A target minimum direct gap: choosing among crystals that contain scandium

Here the search runs over crystals, not settings: 15 crystals that contain scandium, each calculated in turn with PBEsol in VASP 6.6.1, until one has a minimum direct gap of 0.60 eV within 0.10 eV. Each candidate's mean nearest-neighbour distance is known from earlier calculations and is shown below.

```
candidate           mean nearest-neighbour distance (Å)
Sc4GaIn3N8 (Pm)                                  2.2168
LaMgScO4 (Aem2)                                  2.0192
MgSc4CdSe8 (F-43m)                               2.6134
YScAl2N4 (C2/m)                                  2.1086
YSc3Al2O9 (P3m1)                                 2.0598
ScAlAs2 (P3m1)                                   2.5002
ScBN2 (R3m)                                      1.6996
LaScSi2O7 (C2)                                   1.7385
LiLu4ScS8 (F-43m)                                2.4996
La2ScAlO6 (Fm-3m)                                2.0606
Y2ScBiO6 (R3)                                    2.1707
Y5ScTa2O14 (C2/m)                                2.0784
ScZr2AuO6 (Pmm2)                                 2.0116
MgSc2In2CdO8 (Pm)                                2.0564
Sc2HfSiO7 (Cm)                                   1.8221
```

Among crystals that contain scandium, a larger mean nearest-neighbour distance mostly goes with a smaller minimum direct gap, according to earlier results. This helps us choose. Starting with LaScSi2O7, we get a minimum direct gap of 4.92 eV. Since the value is too high, the next candidate has a larger mean nearest-neighbour distance: MgSc4CdSe8 with 2.6134 Å, giving 0.62 eV. This crystal meets the target within the tolerance, and the search ends after two runs.